Which of 13 crystals of three elements has a maximum zone-centre phonon frequency without LO shift of 276 cm⁻¹ within 30 cm⁻¹ is determined by PET-OMat-S calculations in UPET 0.3.1, one candidate at a time. The volume per atom of each candidate is known from earlier calculations:

\begin{tabular}{lr}
\hline
candidate & volume per atom (Å³) \\
\hline
Ga2SbAs (P3m1) & 26.92 \\
GeSnC12 (R3m) & 8.03 \\
ThSbTe (P4/nmm) & 30.16 \\
Ge3Se2S (C2/m) & 21.92 \\
MnCuSb (half-Heusler) & 18.97 \\
Ca3PCl3 (Pm-3m) & 26.62 \\
ScNbGe2 (Amm2) & 18.22 \\
Ni4PdPt (R-3m) & 13.37 \\
Al4Cu5Ir (C2/m) & 14.04 \\
Mg3ZnO4 (Cmmm) & 9.78 \\
ZnSiSb2 (R3m) & 28.70 \\
Fe2Co3Pd3 (P4mm) & 12.89 \\
Re3MoO12 (Cmmm) & 13.68 \\
\hline
\end{tabular}

In crystals of three elements, earlier results link a larger volume per atom mostly to a lower maximum zone-centre phonon frequency without LO shift. This trend guides which candidate comes next.

The search begins with Ga2SbAs, at 233 cm⁻¹.

The value is below the target. A candidate with a smaller volume per atom, Ge3Se2S at 21.92 Å³, gives 208 cm⁻¹.

Ge3Se2S takes the result further from the target, contrary to expectation from its volume per atom. Other factors matter, and the search continues. To raise the result, MnCuSb is chosen for its smaller volume per atom of 18.97 Å³. It gives 188 cm⁻¹.

With MnCuSb, the result moved away from the target despite its volume per atom. The volume per atom is thus only a partial guide, and the search proceeds. To raise the result, ScNbGe2 is chosen for its smaller volume per atom of 18.22 Å³. It gives 274 cm⁻¹.

With the target of 276 cm⁻¹ met within tolerance, this crystal ends the search. In total, four runs were made.